### How the pressure was adjusted to set the volume per atom of NbW3S8 (P-6m2)

For NbW3S8 (P-6m2), we looked for the pressure at which the volume per atom was 16.64 Å³, give or take 0.02 Å³. We ran GFN1-xTB in tblite 0.8.0 at one setting after another. We restricted ourselves to 0, 0.5, 1 and 1.5 GPa, because no calculations could be carried out at any other setting.

At 0 GPa, the first calculation gave 16.94 Å³. At this point the value was too high. We knew that pressure lowers the volume per atom, so we chose 0.5 GPa as the next setting, on the side that this pointed to. It gave 16.79 Å³. A straight line through the last two runs reached the target at about 1.00 GPa. The nearest setting available was 1 GPa, which gave 16.65 Å³. The run at 1 GPa gave 16.65 Å³, which met the target. In total we made three runs.